Which of 14 crystals of space group P3m1 has a minimum direct gap of 2.50 eV, within 0.10 eV? To answer this, the minimum direct gap is calculated for one candidate at a time with MS2 in VASP. The structures used had previously been relaxed with PBE. For every candidate, the mean atomic mass is known in advance:

| candidate | mean atomic mass (u) |
|---|---|
| MgZn5Cd2Se8 | 75.49 |
| ScInN2 | 46.95 |
| Mg2Zn4SeS5 | 45.78 |
| AlGa2As3 | 65.20 |
| YAl7N8 | 24.36 |
| Mg2Hg4SeS5 | 90.85 |
| Ga3As2P | 65.00 |
| MgZn5Cd2Te8 | 99.80 |
| Al7BN8 | 19.48 |
| MgZn5Cd2S8 | 52.03 |
| TiCdSbN | 74.01 |
| Cd5PbTe5Se | 123.85 |
| Al3Ga5N8 | 33.85 |
| Cd2TeSe | 107.85 |

The choice is guided by earlier results for crystals of space group P3m1: within that group, those with a higher mean atomic mass mostly show a smaller minimum direct gap.

First, Mg2Zn4SeS5 is calculated, giving a minimum direct gap of 2.23 eV.

This is too low, so the next candidate has a lower mean atomic mass: Al3Ga5N8, with 33.85 u. It gives 2.56 eV.

Being within the tolerance, this crystal satisfies the search, and no further candidates are examined.